The aim is to find the share of In replaced by Pb that brings the lattice parameter a of InAs (zinc blende) to 6.224 Å with a tolerance of 0.005 Å. Calculations are carried out at the PET-OMat-S level in UPET. No settings other than 0, 6.25, 12.5 and 25 % were included in the calculations.

The first calculation, at 12.5 %, gives 6.241 Å.

This exceeds the target, and a single run does not indicate the direction of change, so a second run is performed at 0 %, giving 6.192 Å.

From a linear estimate through the last two points, the target should lie at roughly 8.2 %. At 6.25 %, the closest available setting, we obtain 6.215 Å.

The target of 6.224 Å is bracketed by the neighbouring settings 6.25 % and 12.5 %, but both results lie outside the tolerance. The best available setting is 6.25 %, which gives 6.215 Å, and a straight-line interpolation puts the target at approximately 8.4 %.